I want the in-plane stress of GaAlAs2 (P-4m2) to come to −3.50 GPa, within 0.30 GPa, and I search for the biaxial strain in the (110) plane that achieves this with PBE calculations in VASP. You can choose among -3, -1.5, +1.5 and +3 %, since these are the settings at which runs can be done.

The first calculation is at −1.5 %. It gives −1.66 GPa. The current result is too high. I use the fact that more stretching needs more tensile stress to choose the side, and run −3 %. The result is −3.51 GPa. That is within the tolerance, which ends the search.